Lattice parameter a across crystals of space group R-3m that contain tellurium and the search for a target value

The task is to pick out, from 8 crystals of space group R-3m that contain tellurium, a crystal whose lattice parameter a is 4.0199 Å within 0.0200 Å. Each candidate is calculated in turn with rev-vdW-DF2, using Quantum ESPRESSO 7.5. The mean atomic mass of each candidate is already known and is listed below.

| candidate | mean atomic mass (u) |
|---|---|
| BTe | 69 |
| GaTe | 99 |
| Bi2Te2S | 141 |
| P2Te2Se | 79 |
| InTe | 121 |
| AlTe | 77 |
| GeBi2Te4 | 143 |
| GaPbTe | 135 |

For crystals of space group R-3m that contain tellurium, earlier results suggest that the mean atomic mass and the lattice parameter a mostly rise together: a higher mean atomic mass tends to mean a larger lattice parameter a. I chose the candidates with this in mind.

Starting with InTe, the result was 4.3568 Å.

That is too high, so the next candidate has a lower mean atomic mass: AlTe, with 77 u. It gave 4.1144 Å.

Too high, so the search moved to a lower mean atomic mass. The next candidate, BTe with 69 u, gave 3.5933 Å.

To answer your question: we did not find a match. The rule guiding the search, together with what we have computed, puts the mean atomic mass of the wanted crystal somewhere from 69 u to 77 u. None of the candidates we have not yet tried lies in that window. The nearest result was that of AlTe, with 4.1144 Å.